Using PET-OMat-S in UPET 0.3.1, we search for the biaxial strain in its plane at which the film height of CrCoS2Br2 (single layer) equals 5.546 Å within 0.008 Å. The settings you can choose from are -1.6, -0.8, 0, +0.8 and +1.6 %, and nothing in between can be run.

At +1.6 %, the first calculation gives 5.462 Å. Our first run sat at the end of the range of settings, and its value came out too low. Only settings on one side remain, so we try 0 % next, which gives 5.545 Å. That is close enough to the target of 5.546 Å, and we stop after two runs.